### Finding the biaxial strain in the (100) plane that gives HfTiO4 (I-4m2) the wanted density

Goal: find the biaxial strain in the (100) plane that brings the density of HfTiO4 (I-4m2) to 6.18 g/cm³ within 0.01 g/cm³, using SevenNet-0 calculations in SevenNet. I can run the calculation at -3, -2, -1 and 0 % and at no other setting.

Starting point: -1 %, with a result of 6.25 g/cm³. Status: the value is too high. From physics, stretching a crystal usually lowers its density. I therefore ran 0 % next, which returned 6.18 g/cm³. That meets the target within tolerance. I ended the search after two runs.